The volume per atom of InAlSb2 (P-4m2) as a function of biaxial strain in the (001) plane

The question considered here is the biaxial strain in the (001) plane at which InAlSb2 (P-4m2) attains a volume per atom of 33.589 Å³, with a tolerance of 0.030 Å³. Calculations with PET-OMat-S, carried out in UPET, are used to answer it. Calculations are available only at 0, +0.5, +1 and +1.5 %.

The search begins at 0 %, where the result is 33.205 Å³. The value obtained so far is too low. Since stretching a crystal usually gives it more volume, the next setting is +0.5 %, which gives 33.358 Å³. The change was in the right direction, though insufficient. Continuing further, a run at +1 % gives 33.511 Å³. The last step moved the value in the right direction but not far enough. The next run is at +1.5 %, further along, and gives 33.665 Å³. The target of 33.589 Å³ lies between the results for +1 % and +1.5 %, which are neighbouring settings, but neither result is within the tolerance. The closer of the two is +1.5 %, with 33.665 Å³. Linear interpolation between the two results reaches the target at about +1.25 %.